Calculations with r2SCAN+D4 in VASP are used to find at which share of Se replaced by S the volume per atom of Sb2TeSe2 (R3m) comes to 28.1 Å³, within 0.1 Å³. Runs could be performed at 0, 25, 50 and 100 % and at no other settings.

Starting at 0 %, the value obtained is 29.1 Å³.

With the first run placed at the extreme end of the range and its result too high, the search could only move in one direction. 25 % was therefore tried next, giving 28.6 Å³.

By a linear estimate from the last two runs, the target lies at about 50 %. At 50 %, the nearest setting available, the value is 28.1 Å³.

The result falls within the tolerance, which concluded the search.